This entry tracks a search for the biaxial strain in the (001) plane that brings the mean nearest-neighbour distance of HgPd (P4/mmm) to 2.886 Å, within 0.001 Å, using PBE calculations in VASP 6.6.1. Bear in mind that we can only look at 0, +1.5, +3 and +4.5 %, since those are the settings for which runs can be done here.

A first calculation at 0 % yields 2.897 Å.

The first run sat at one end of the available settings and its value came out too high. That leaves only the settings on one side, so the next run uses +3 %, which gives 2.886 Å. The search is finished: the result lies within the tolerance, reached in two runs.